# Finding the pressure that gives Sr2TiSnO6 (Fm-3m) a chosen density

The aim is to set the pressure so that Sr2TiSnO6 (Fm-3m) reaches a density of 6.00 g/cm³, to within 0.02 g/cm³. Calculations with PBE in SIESTA are used for this. Bear in mind that the runs are limited to 0, 5, 10 and 15 GPa.

We start at 10 GPa. The result is 5.85 g/cm³.

The current value is too low. It is known that pressure raises the density. This points towards 15 GPa, which gives 6.00 g/cm³.

This meets the target of 6.00 g/cm³. We stop here.